For GePb (zinc blende), I searched for the strain along [111] under uniaxial stress that gives a volume per atom of 31.424 Å³, within 0.030 Å³. The runs used PBEsol in VASP. The settings available to me are -1.6, -0.8, 0, +0.8 and +1.6 %, and nothing in between.

At 0 %, the first result is 31.563 Å³. The current value is too high. The relevant fact here is that stretching a crystal usually gives it more volume. Following it, the next setting is -0.8 %. That run gives 31.419 Å³. That is close enough to the target of 31.424 Å³, and I stopped there.